At which strain along [010] under uniaxial stress does the volume per atom of Si4GeSn3 (P2) reach 25.663 Å³, within 0.010 Å³? This is answered by calculations with PET-MAD-S 1.6 in UPET. We can perform runs at 0, +1, +2 and +3 %, but at no other settings.

At 0 %, the starting point, the calculation gives 25.567 Å³.

Because stretching a crystal usually gives it more volume, a result that is too low tells us which side to search next. The protocol takes +2 % and obtains 25.757 Å³.

A straight line through the last two runs reaches the target at about +1.0 %. The nearest available setting is +1 %, which gives 25.662 Å³.

The result lies close enough to the target of 25.663 Å³, and the search stops after three runs.

The following table gathers the runs described so far, listed in the sequence in which they were performed.

```
strain (%)	volume per atom (Å³)
0	25.567
2	25.757
1	25.662
```